We want the share of I replaced by Br that brings the formation energy of SnPI (Cm) to -0.134 eV/atom, with a tolerance of 0.006 eV/atom. To find it, we run calculations with PBEsol in VASP at several settings. Keep in mind that results can be obtained for 0, 25, 50, 75 and 100 % only, so those are the settings we can check.

The first run, at 25 %, gives -0.107 eV/atom. The value is above the target, but a single run does not show the direction. A second run at 0 % gives -0.078 eV/atom.

A straight line through the last two runs reaches the target at about 48 %. The nearest available setting is 50 %, and it gives -0.133 eV/atom. That is close enough to the target of -0.134 eV/atom, and we can stop.